For Ga2In2Se3S (single layer), the question is at which biaxial strain in its plane the band gap reaches 2.571 eV, within 0.020 eV. Calculations with HSE06@PBE in GPAW answer it one run at a time. The crystal structures used here had been relaxed beforehand with a different method, PBEsol. Only the following settings can be computed: -1.5, -0.75, 0, +0.75 and +1.5 %.

Starting at +1.5 %, the calculation returns 2.286 eV. The first run already used a setting at one end of the available range, and its result came out too low. That leaves only settings on one side to try, so the next run uses +0.75 %. It gives 2.427 eV. Following a straight line through the latest two runs leads to roughly -0.02 %. At 0 %, the closest setting, the value is 2.566 eV. The target of 2.571 eV has now been reached closely enough, and the search finishes after three runs.